Among 13 crystals that contain indium, we look for a maximum zone-centre phonon frequency without LO shift of 568 cm⁻¹, within 20 cm⁻¹. Calculations with PBE in VASP test the candidates one after another. We start from earlier calculations. They give the following mean nearest-neighbour distance for the candidates.

| candidate | structure | mean nearest-neighbour distance (Å) |
|---|---|---|
| In2S3 | R-3 | 2.62 |
| In2SbP | R-3m | 2.86 |
| AlInCdO4 | R3m | 2.02 |
| In4SbP3 | P-43m | 2.64 |
| In3Ni2 | P-3m1 | 2.66 |
| GaInCu2O4 | P2/m | 1.92 |
| AlInCu2O4 | C2/m | 1.91 |
| In3NiAg | P3m1 | 2.74 |
| Sc5InN6 | Cmmm | 2.24 |
| In2AsP | R3m | 2.61 |
| In3Sn2 | C2/m | 3.33 |
| InAuTeSe | P3m1 | 2.68 |
| Al2In2SbAs2P | C2 | 2.51 |

Among crystals that contain indium, a larger mean nearest-neighbour distance mostly goes with a lower maximum zone-centre phonon frequency without LO shift. Earlier results show this. We use it to pick the next candidate.

The search begins with In2AsP. It gives 288 cm⁻¹. Below target, so the search turns to a smaller mean nearest-neighbour distance. AlInCdO4 has 2.02 Å and gives 649 cm⁻¹. Draw a straight line through the last two results. It reaches the target near a mean nearest-neighbour distance of 2.15 Å. The closest remaining candidate is Sc5InN6 (2.24 Å), which gives 568 cm⁻¹. Close enough. This is the crystal with a result near 568 cm⁻¹, and no more candidates are needed.